Which of 12 films that contain molybdenum reaches a net spin moment per atom of 0.50 μB within 0.02 μB? I address this with PBEsol calculations in VASP, one candidate after another. For each candidate, earlier calculations provide the mean nearest-neighbour distance, which I list below.

```
candidate,crystal structure,film,mean nearest-neighbour distance (Å)
FeCoMoB4(001),–,"12 Å, Fe at the surface",1.933
Mo3Si3Se2O10(100),–,"10 Å, Se at the surface",1.874
FePt2Mo(110),P4/mmm,7.7 Å,2.589
MnCoMoB4(001),–,"12 Å, Mn at the surface",1.937
Co3Mo(111),Cu3Au type,4.1 Å,2.377
Mo3Si3S2O10(100),–,"10 Å, S at the surface",1.863
FeMoSi2(100),P2_1,14.0 Å,2.340
Nb3MoN4(10-10),–,"10 Å, Mo at the surface",2.145
CrMoSn4(0001),–,"10 Å, Mo at the surface",2.770
Ta3Mo2N5(10-10),–,"8 Å, Mo at the surface",2.055
MgFeCuMo(110),P4mm,5.6 Å,2.520
V2Mo3Si10(100),–,"8 Å, V at the surface",2.539
```

Earlier results for films that contain molybdenum show that those with a larger mean nearest-neighbour distance mostly have a larger net spin moment per atom. I use this trend to guide the choice of the next candidate.

The first candidate is Nb3MoN4(10-10), for which I obtain 0.17 μB. The value lies below the target, so I select FePt2Mo(110), with a larger mean nearest-neighbour distance of 2.589 Å. I find 0.79 μB. The last two results, joined by a straight line, place the target at a mean nearest-neighbour distance of roughly 2.381 Å. I take Co3Mo(111), whose mean nearest-neighbour distance of 2.377 Å is closest, and obtain 0.49 μB. The value agrees with 0.50 μB within the tolerance, so this crystal is the answer to the search.